The aim is to find, among 12 films with (11-20) faces, one with an ionisation energy of 5.470 eV to within 0.030 eV. Each candidate was calculated in turn with PBE in GPAW. All structures were relaxed with PBEsol before these calculations.

For each candidate, the band gap from earlier calculations is as follows:

```
candidate,crystal structure,film,band gap (eV)
CdHgTeSe(11-20),P3m1,8.9 Å,1.1
Al2GaInP4(11-20),P3m1,3.9 Å,2.1
AlIn2Sb3(11-20),P3m1,9.1 Å,0.8
CdGeAsP(11-20),R3m,8.2 Å,0.5
ZnGeN2(11-20),R3m,9.6 Å,0.3
Zn2TeS(11-20),R3m,8.1 Å,2.0
Zn2CdHgS4(11-20),P3m1,5.9 Å,2.1
AlGaSbP(11-20),P3m1,4.1 Å,1.6
ScCuS2(11-20),P3m1,3.7 Å,1.6
In3Sb2P(11-20),P3m1,4.5 Å,1.4
Ga2AsP(11-20),P3m1,7.8 Å,1.6
InN(11-20),wurtzite,7.1 Å,0.6
```

Earlier results for films with (11-20) faces suggest that the ionisation energy is mostly higher where the band gap is larger, and the search uses this as a guide.

The search starts with ZnGeN2(11-20), giving 5.293 eV.

The value is too low, so the next candidate, InN(11-20), has a larger band gap (0.6 eV). It yields 5.344 eV.

Linearly, the target should lie at a band gap of about 1.3 eV. The nearest remaining crystal is In3Sb2P(11-20) (1.4 eV), which gives 4.822 eV.

In3Sb2P(11-20) does not follow the rule of thumb: its result lies further from the target, so the band gap alone is not enough. We continued. Since the value falls short, we chose Al2GaInP4(11-20), with a larger band gap of 2.1 eV, and obtained 5.690 eV.

The last two results, taken on a straight line, point to a band gap near 1.9 eV. Next is Zn2TeS(11-20), closest at 2.0 eV. It gives 5.453 eV.

Zn2TeS(11-20) gives 5.453 eV, close enough to 5.470 eV.